The question here is which of the 14 crystals of four elements comes to an effective hole mass of 0.25 mₑ, to within 0.04 mₑ. Calculations are done one candidate at a time, with PBE in VASP 6.6.1. Earlier calculations give the following values of minimum direct gap for the candidates:

| candidate | structure | minimum direct gap (eV) |
|---|---|---|
| YSc8InN10 | P-1 | 0.93 |
| NaAgBrCl | R3m | 2.29 |
| ZrTiPb2O6 | Fm-3m | 2.51 |
| BaCaTi2O6 | Amm2 | 2.62 |
| YGa2B3N6 | P3m1 | 1.15 |
| Mg3ZnHg2S6 | P3m1 | 1.00 |
| B4SbAs2P | Pmm2 | 0.80 |
| CsAlTeSe | Fmmm | 2.25 |
| ScTaSn2O6 | Amm2 | 2.56 |
| Sc2AlGaS6 | R3 | 1.77 |
| Mg2Zn3Te4Se | R3m | 0.61 |
| AlGa4In3P8 | Pm | 1.00 |
| BaSrAs4O12 | P2/m | 3.24 |
| ZnAg2SiS4 | I-42m | 1.23 |

For crystals of four elements, earlier results link a larger minimum direct gap to a larger effective hole mass in most cases, so candidates were chosen with this in mind.

A first calculation for Sc2AlGaS6 returns 0.41 mₑ.

With the result too high, the next choice is ZnAg2SiS4, which has a smaller minimum direct gap (1.23 eV). The calculation gives 1.08 mₑ.

The result for ZnAg2SiS4 moved away from the target, against the rule of thumb, so minimum direct gap does not decide the matter on its own. The search continues. To bring the value down, a candidate with a smaller minimum direct gap is needed. B4SbAs2P, whose minimum direct gap is 0.80 eV, gives 0.26 mₑ.

The result lies within the tolerance, which makes this the crystal being looked for.